Sought: the biaxial strain in the (111) plane that gives Cr4AlCuS8 (F-43m) an in-plane stress of −1.7 GPa, within 0.4 GPa. All runs were made with PBEsol in VASP 6.6.1. No settings other than -2, -1, +1 and +2 % were considered in the calculations.

The first run, at +2 %, gives 3.4 GPa. The next run used +1 %, which gave 1.7 GPa. This setting was chosen on the side indicated by physics, since more stretching needs more tensile stress and the preceding value was too high. The target is estimated at about −1.0 % by a straight line through the two latest runs. The nearest setting that can be used is −1 %, and it gives −1.8 GPa. This value lies within the tolerance, so the search was concluded after three runs.